**Finding the biaxial strain in the (001) plane that gives ScRu (CsCl type) the wanted c-axis Drude plasma energy**

Using PBEsol in the unnamed code, we look for the biaxial strain in the (001) plane at which ScRu (CsCl type) has a c-axis Drude plasma energy of 7.500 eV, give or take 0.004 eV. The settings we can compute are limited to -1, -0.5, +0.5 and +1 %.

We start at −0.5 %, which gives 7.545 eV. We are above the target but do not yet know which way to go, so we also run at +0.5 %. That gives 7.500 eV. With that, the result is within the tolerance and the search is done.